**Setting the mean nearest-neighbour distance of B2PN (R3m) by variation of strain along [0001] under uniaxial stress**

For B2PN (R3m), the strain along [0001] under uniaxial stress was sought at which the mean nearest-neighbour distance equalled 1.7105 Å to within 0.0007 Å. The mean nearest-neighbour distance was calculated with rev-vdW-DF2 using CP2K 2026.2. No settings other than 0, +0.8, +1.6 and +2.4 % could be used for the runs.

The initial setting was +1.6 %, for which 1.7059 Å was obtained.

The current value was too low, and because stretching a crystal usually moves its atoms apart, the search turned to the side this implied. At +2.4 % the result was 1.7107 Å. As this was within the tolerance, the search stopped at that point.